# Search over strain along [010] under uniaxial stress for a target mean nearest-neighbour distance in AlGa3AsP3 (Cm)

Calculations with PBEsol in Quantum ESPRESSO serve to locate the strain along [010] under uniaxial stress at which AlGa3AsP3 (Cm) reaches a mean nearest-neighbour distance of 2.3685 Å, within 0.0004 Å. The available settings were limited to -3, -1.5, 0, +1.5 and +3 %.

The first run, at +1.5 %, gives 2.3677 Å.

It is known that stretching a crystal usually moves its atoms apart. With the current value too low, this points to +3 %, and the result there is 2.3687 Å.

That result lies close enough to 2.3685 Å, so no further run is needed.

Interpolation between the runs puts the setting for exactly 2.3685 Å at about +2.70 %.